Sought is the biaxial strain in the (001) plane at which CoNi2Cu (P4mm) has a mean nearest-neighbour distance of 2.4868 Å (within 0.0030 Å). Calculations with EAM in LAMMPS 22 Jul 2025 are used for this. Runs may be carried out at -3, -2, -1 and 0 %, and at no other settings.

The first run is made at -1 %, and 2.4809 Å is obtained.

It is known that stretching a crystal usually moves its atoms apart. With the current value too low, the search was therefore moved to 0 %, which gave 2.4889 Å.

This result is accepted, as it falls within the tolerance of the target. The search required two runs.

Between the runs, interpolation gives about -0.26 % for exactly 2.4868 Å.